Exercise: which of 12 films that contain arsenic has an electron affinity of 4.083 eV, within 0.030 eV? The electron affinity is calculated one candidate at a time with r2SCAN+rVV10 in VASP 6.6.1. Structural relaxation was carried out separately, with r2SCAN, prior to these calculations.

The table lists the band gap of every candidate, taken from earlier calculations.

```
candidate         crystal structure    film  band gap (eV)
In2AsP(11-20)                  P3m1   6.3 Å          1.398
Ga2AsN(100)                  Pmn2_1   7.1 Å          1.548
RuAs4(010)                   P2_1/c  10.2 Å          0.208
GaAlAs2(11-20)                  R3m   6.0 Å          0.576
Ga3AsN2(110)                 Cmc2_1  10.3 Å          1.512
AlInAs2(11-20)                  R3m   8.4 Å          1.528
MgSiAs2(110)                  I-42d   4.2 Å          1.407
Ga2SbAs(11-20)                 P3m1   8.3 Å          1.301
InAs(10-10)                wurtzite   7.4 Å          1.097
BaRu2As2(101)                I4/mmm   3.9 Å          0.170
AlGa2As3(11-20)                P3m1  10.0 Å          1.061
Al3BiSbAs(11-20)               P3m1   8.6 Å          0.957
```

For films that contain arsenic, earlier results indicate that the electron affinity is mostly smaller where the band gap is larger. The choice of candidates follows this trend.

The first run concerns RuAs4(010) and gives 4.770 eV. The value exceeds the target, so the choice moves to a larger band gap. Ga2SbAs(11-20) (1.301 eV) gives 3.878 eV. Linear estimate from the last two points: a band gap of about 1.050 eV. The closest remaining candidate is AlGa2As3(11-20), at 1.061 eV, which gives 4.274 eV. From the last two results, a linear estimate gives a band gap of roughly 1.177 eV. Among the candidates left, InAs(10-10) is nearest with 1.097 eV. The result is 4.063 eV. The result meets the target of 4.083 eV, so this is the crystal that was looked for.